At which strain along [001] under uniaxial stress does FeS2 (Pnnm) attain a transverse strain of 0.14 %, within a tolerance of 0.03 %? Calculations with PET-MAD-S 1.6+D3(BJ) in UPET are used to answer this. The set of admissible settings is restricted to -1.6, -0.8, +0.8 and +1.6 %.

The search begins at +1.6 %, where the result is -0.30 %. At this stage the result is too low. It is known that a crystal that is stretched in one direction usually shrinks across it. The search therefore moves to +0.8 %, where the calculated value is -0.15 %. A straight line through the last two runs reaches the target at about -0.75 %. The nearest available setting is -0.8 %, which gives 0.14 %. The result matches the target within the tolerance, and the workflow stops after three runs.